The aim is to find which of 12 crystals that contain caesium has a volume per atom of 27.973 Å³, within 1.000 Å³. The volume per atom is calculated with PBEsol in GPAW, one candidate at a time. Each candidate's mean atomic mass, which is already available, is given in the table below.

<table>
<tr><th>candidate</th><th>structure</th><th>mean atomic mass (u)</th></tr>
<tr><td>CsMoO3</td><td>cubic perovskite</td><td>55</td></tr>
<tr><td>Cs2Te</td><td>P6_3/mmc</td><td>131</td></tr>
<tr><td>Cs2NiO2</td><td>I4/mmm</td><td>71</td></tr>
<tr><td>Cs2LiGaCl6</td><td>Fm-3m</td><td>56</td></tr>
<tr><td>Cs2AgBiBr6</td><td>Fm-3m</td><td>106</td></tr>
<tr><td>CsNaI2O8</td><td>R-3m</td><td>45</td></tr>
<tr><td>Cs2IBr</td><td>Pmma</td><td>118</td></tr>
<tr><td>Cs2TeI3Br3</td><td>R3m</td><td>113</td></tr>
<tr><td>Cs2Cu2Br3Cl3</td><td>Cm</td><td>74</td></tr>
<tr><td>CsLuC2O6</td><td>C2/c</td><td>43</td></tr>
<tr><td>Cs2TiF6</td><td>P-3m1</td><td>48</td></tr>
<tr><td>Cs4Sn4BrCl11</td><td>Pm</td><td>74</td></tr>
</table>

Among crystals that contain caesium, a higher mean atomic mass has mostly gone together with a larger volume per atom in earlier results, and the search uses this as a guide.

1. For CsLuC2O6, the first candidate, the result is 15.040 Å³.
2. Since the last result is too low, Cs2Cu2Br3Cl3 is chosen next for its higher mean atomic mass of 74 u. The calculation gives 27.889 Å³.

The result falls within the tolerance, so this crystal is the one sought, found after two runs.